At what share of O replaced by S does the volume per atom of LaCO (C2/m) come to 21.023 Å³, within a tolerance of 0.070 Å³? Calculations with PBEsol in the unnamed plane-wave code are used to find out. For this question the available runs cover 0, 25, 50, 75 and 100 % only.

A first calculation at 0 % returns 16.770 Å³. The opening run sat at the end of the available range and fell short of the target. Only one direction is left to try, so 50 % follows, with a result of 20.332 Å³. That moved toward the target without reaching it. Going further, to 100 %, gives 21.196 Å³. The results at 50 % and 100 % enclose the target. The run at 75 %, which lies between them, comes out at 20.862 Å³. Between the neighbouring settings 75 % and 100 % the result passes the target of 21.023 Å³, but neither of them lands within the tolerance. The best available is 75 %, which gives 20.862 Å³, and a straight line drawn between the two results meets the target at about 87 %.